For MnAl2O4 (spinel), the biaxial strain in the (001) plane is sought at which the volume per atom equals 9.78 Å³ to within 0.01 Å³. The volume per atom is calculated with rigid-ion Morse using LAMMPS 22 Jul 2025. It should be recorded that runs were possible at -2.4, -1.6, -0.8 and 0 % and at no other settings.

At -1.6 %, the result was 9.69 Å³.
Given that stretching a crystal usually gives it more volume, a value that is too low indicates on which side the next setting should lie. Accordingly, -0.8 % was chosen and gave 9.74 Å³.
The last two results, joined by a straight line, indicate roughly -0.16 %. At 0 %, the closest setting, the result was 9.78 Å³.
This result falls within the accepted tolerance around the target of 9.78 Å³. No further setting was tested.